### Finding the pressure that gives Al2Ru (Fddd) a chosen shear modulus

The aim is to find the pressure at which the shear modulus of Al2Ru (Fddd) reaches 118 GPa, within 1 GPa. Calculations with PBEsol in Quantum ESPRESSO 7.5 are used to answer this. The choice is limited to 0, 2, 4 and 8 GPa, because runs were possible only at these settings.

We start at 0 GPa, which gives 111 GPa. With the first run at the limit of the range and its value too low, only the settings on the far side were left to try. 2 GPa came next and gave 114 GPa. From a straight line through the last two runs, the target should be reached near 4.7 GPa. The run at 4 GPa, the nearest available setting, gives 118 GPa. This is within the tolerance, so the search ended after three runs.

For reference, the runs above are listed in the table below in the order they were performed.

| pressure (GPa) | shear modulus (GPa) |
|---|---|
| 0 | 111 |
| 2 | 114 |
| 4 | 118 |